Zr2TiO6 (Immm): pressure needed for a given lattice parameter b

Looking for the pressure that gives Zr2TiO6 (Immm) a lattice parameter b of 5.0249 Å (within 0.0020 Å). Using MACE-MPA-0 in MACE 0.3.16. Settings are limited to 0, 1.5, 3 and 6 GPa. Other values cannot be run.

Initial setting 0 GPa. Got 5.0646 Å. 3 GPa is next, because pressure usually shortens the lattice parameters and the value so far is too high. It gives 5.0445 Å.

From a straight line through the last two results: about 5.9 GPa. Nearest setting, 6 GPa, gives 5.0255 Å. 5.0255 Å at 6 GPa. Close enough to 5.0249 Å. Search finished after three runs.